Finding the biaxial strain in the (0001) plane at which GaN (wurtzite) reaches the wanted band gap

You want to know what biaxial strain in the (0001) plane brings the band gap of GaN (wurtzite) to 3.26 eV, give or take 0.01 eV. I find out with HSE06@PBE in GPAW. Before these calculations, PBEsol serves to relax the crystal structures. I can run the calculations at -3, -2, -1 and 0 % and at no other settings.

The first run, at -2 %, gives 3.30 eV. Too high so far, and one point does not show which way to move. A second run at 0 % gives 3.20 eV.

A straight line through the last two runs reaches the target at about -1.2 %. The nearest setting available is -1 %, and it gives 3.26 eV. That is within the tolerance, and the search stops here.